## Search over pressure for a target lattice parameter c of HfSn3O8 (Pmmm)

Calculations with PBEsol in GPAW 26.7.0 were used to find at which pressure the lattice parameter c of HfSn3O8 (Pmmm) came to 7.184 Å, within 0.003 Å. Only 0, 1.5, 3, 4.5 and 6 GPa were available as settings for the runs.

The starting point was 0 GPa, where the value came out as 7.250 Å. At this point the result was too high. It is known that pressure usually shortens the lattice parameters, so the search moved to 1.5 GPa. This gave 7.232 Å. A linear estimate from the last two runs put the target at about 5.5 GPa, so the next run was at 6 GPa, the closest setting available. It gave 7.182 Å. The result matched the target of 7.184 Å within the tolerance, and no further runs were made.